Calculations with PBE+U in the unnamed plane-wave code are run on 13 crystals that contain zinc in turn. The aim is a band gap of 3.82 eV. The tolerance is 0.10 eV. Earlier calculations provide the starting data. The table lists the volume per atom for each candidate.

| candidate | volume per atom (Å³) |
|---|---|
| ZnCO3 (R-3c) | 9.81 |
| Li2ZnSeO (P4/mmm) | 12.92 |
| ZnAlGaO4 (Imma) | 10.28 |
| Zn2AlGa2InO8 (C2/m) | 11.15 |
| Zn2TeSe (P-4m2) | 26.69 |
| ZnSe (zinc blende) | 23.76 |
| Mg7ZnO8 (Cmmm) | 9.69 |
| ZnTe (zinc blende) | 29.74 |
| InGaZnO4 (Imma) | 12.02 |
| Zn4TeSe3 (P-43m) | 25.22 |
| Mg7ZnSe8 (Cmmm) | 20.73 |
| Zn4Te3Se (P-43m) | 28.20 |
| CaZnC2O6 (R-3) | 11.16 |

Among crystals that contain zinc, a larger volume per atom mostly goes with a smaller band gap. The search uses this to choose the next candidate.

1. Candidate one is Zn2AlGa2InO8. It yields 2.15 eV.
2. Since the value is too low, the next crystal needs a smaller volume per atom. Mg7ZnO8 has a volume per atom of 9.69 Å³. Its calculated value is 3.83 eV.

The sought crystal has been found. No further candidates are checked.